For ZrTiTe4 (single layer), the biaxial strain in its plane is varied until the film height reaches 3.648 Å within 0.010 Å. All runs use PET-OMat-S in UPET. The workflow accepts -3, -1.5, 0, +1.5 and +3 % as settings and no others.

The search starts at 0 %, where the result is 3.587 Å. This is too low, and one run does not show which way to go. A second run at -1.5 % gives 3.647 Å. This is within the tolerance of the target, and the search ends after two runs.